The aim of this numerical experiment is to find, among 13 crystals of space group I-42m, one whose formation energy is -0.4592 eV/atom within 0.1000 eV/atom. The formation energy is calculated with SevenNet-l3i5 in SevenNet 0.13.0, one candidate at a time.

The following table lists the volume per atom of each candidate, as known from earlier calculations.

| candidate | volume per atom (Å³) |
|---|---|
| SrCdPb2S6 | 28.1 |
| SrSc2ZrO6 | 12.8 |
| Fe2Co5NiPt8 | 13.3 |
| LiAg2AsO4 | 13.9 |
| Al4CSN2 | 12.7 |
| CaSc2ZrO6 | 12.5 |
| LaScGa2O6 | 11.3 |
| ZrHf3Se8 | 24.0 |
| LaLuSc2O6 | 12.8 |
| TiAl2PbO6 | 10.3 |
| ZnCdHg2Te4 | 34.8 |
| LaAl2BiO6 | 11.1 |
| HfSn3S8 | 22.2 |

Among crystals of space group I-42m, a larger volume per atom has in earlier results mostly gone together with a higher formation energy. The search uses this to decide which candidate to try.

As the first candidate we take SrSc2ZrO6. Its formation energy comes out at -3.1780 eV/atom. To raise the value toward the target, a crystal with a larger volume per atom is chosen next: SrCdPb2S6, at 28.1 Å³, which gives -0.4382 eV/atom. The crystal therefore matches the target within the tolerance and is the one the search was looking for.